Our target is a volume per atom of 10.01 Å³, within 0.40 Å³, among 10 crystals with the rutile structure. The volume per atom is calculated one crystal at a time with WC in SIESTA 5.4.2.

The mean atomic mass is already known for every candidate, as listed below.

| candidate | mean atomic mass (u) |
|---|---|
| MgH2 | 9 |
| CaBr2 | 67 |
| PdF2 | 48 |
| PbO2 | 80 |
| CdF2 | 50 |
| RuSe2 | 86 |
| RuS2 | 55 |
| RuO2 | 44 |
| WO2 | 72 |
| ZrO2 | 41 |

Among crystals with the rutile structure, a higher mean atomic mass mostly goes with a larger volume per atom, according to earlier results. That helps us pick the next candidate.

Our first calculation, for WO2, gives 11.02 Å³. The value is too high. Going to a lower mean atomic mass, the next candidate is CaBr2 at 67 u, giving 33.08 Å³. The result for CaBr2 moved away from the target, against the rule of thumb, so the mean atomic mass is not all that counts. We carry on with the search. Since the result is above the target, we pick MgH2, with a lower mean atomic mass of 9 u. Result: 10.10 Å³. This is the crystal we were looking for, found after three runs.